Wanted is the share of Cu replaced by Li at which the density of VCu3S4 (P-43m) comes to 3.5 g/cm³, give or take 0.2 g/cm³. The answer comes from calculations with PBEsol in GPAW. Results can be obtained at 0, 33.3, 66.7 and 100 % only.

At 33.3 %, the first calculation gives 3.1 g/cm³. This is too low. One run does not show which way to go, so a second run follows at 100 %. It gives 1.6 g/cm³. By a straight line through the last two results, the target lies at about 16 %. The nearest setting available is 0 %. There the result is 4.0 g/cm³. The settings 0 % and 33.3 % are neighbours. The target 3.5 g/cm³ lies between their results. Neither result is within the tolerance. The closest is 33.3 %, with 3.1 g/cm³. A straight line between the two results reaches 3.5 g/cm³ at about 18 %.